This section searches for the biaxial strain in the (010) plane at which MgSiO3 (P2_1/c) has a minimum direct gap of 6.68 eV, within 0.01 eV. The runs use HSEsol in the unnamed code. The geometries come from an earlier relaxation with r2SCAN. Results are available for -1.6, -0.8, 0, +0.8 and +1.6 %, and nowhere in between.

At 0 %, the starting run gives 6.61 eV. This is too low, and one run does not show which way to go, so a second run follows at +1.6 %. It gives 6.49 eV.

A linear estimate from the previous two runs gives about −0.93 %. Next comes −0.8 %, the nearest available setting, with 6.68 eV. Since this lies within the tolerance of the target, no further runs are needed.